**Which of the crystals that contain tungsten has the wanted elastic constant C33**

The task is to find, among 10 crystals that contain tungsten, a crystal whose elastic constant C33 is 383.18 GPa to within 9.00 GPa. The elastic constant C33 is computed with SevenNet-0 in SevenNet, one crystal after another. The table below lists the volume per atom for each candidate, taken from earlier calculations.

<table>
<tr><th>candidate</th><th>structure</th><th>volume per atom (Å³)</th></tr>
<tr><td>MnZnAl9W</td><td>P-6m2</td><td>15.8</td></tr>
<tr><td>Nb4WMo5</td><td>P4/mmm</td><td>16.9</td></tr>
<tr><td>CoWSi4</td><td>P4/mmm</td><td>14.2</td></tr>
<tr><td>Ta2W3C5</td><td>P-6m2</td><td>11.1</td></tr>
<tr><td>Hf3WC4</td><td>R-3m</td><td>12.0</td></tr>
<tr><td>WB3</td><td>R-3m</td><td>9.3</td></tr>
<tr><td>TaCo6W</td><td>P4/mmm</td><td>11.9</td></tr>
<tr><td>Ta3Cr2WC6</td><td>P3</td><td>11.0</td></tr>
<tr><td>CoWGe</td><td>P-62m</td><td>13.5</td></tr>
<tr><td>NbAgWO6</td><td>R3</td><td>13.5</td></tr>
</table>

In earlier work on crystals that contain tungsten, crystals with a larger volume per atom mostly had a lower elastic constant C33. We rely on this trend, within crystals that contain tungsten, to pick the next candidate.

Our first candidate, Ta2W3C5, gives 664.13 GPa. That is too high, so the next candidate has a larger volume per atom: MnZnAl9W, with 15.8 Å³. It gives 106.63 GPa. With the value too low, the next choice is Hf3WC4, which has a smaller volume per atom of 12.0 Å³ and gives 388.35 GPa. This is the crystal that meets the target of 383.18 GPa, so the search is complete.